LAK calculations in VASP 6.6.1 are run one candidate at a time to find which of 9 crystals that contain tin has an effective hole mass of 0.564 mₑ, within 0.050 mₑ. PBE was used beforehand to relax the crystal structures.

Earlier calculations give the band gap for each candidate, as listed below.

```
candidate	structure	band gap (eV)
HfAl2SnO6	P4/mmm	2.02
HfGeSn2N4	Cm	1.66
BaTiSnPbO6	Aem2	3.41
Ge2Sn2Te3Se	Cm	0.42
Cu4SnAs10	R3m	0.32
Si3Sn2C5	P3m1	1.68
Cs2SnPbBr3Cl3	Pm	1.92
HfSi2SnO8	I-4m2	3.64
Ti2Ge3SnO9	P4/mmm	1.81
```

The choice is guided by earlier results for crystals that contain tin: those with a larger band gap mostly have a larger effective hole mass. First, Cu4SnAs10 is calculated, giving 0.284 mₑ. Too low. Next comes Ge2Sn2Te3Se, whose band gap is larger at 0.42 eV, and it gives 0.193 mₑ. Against the rule of thumb, Ge2Sn2Te3Se lies further from the target, which shows that band gap alone does not decide. The search continues. Si3Sn2C5 follows, as its band gap of 1.68 eV is larger and the last result was too low. The result is 0.540 mₑ. Here the result falls within the tolerance, identifying this crystal as the one looked for.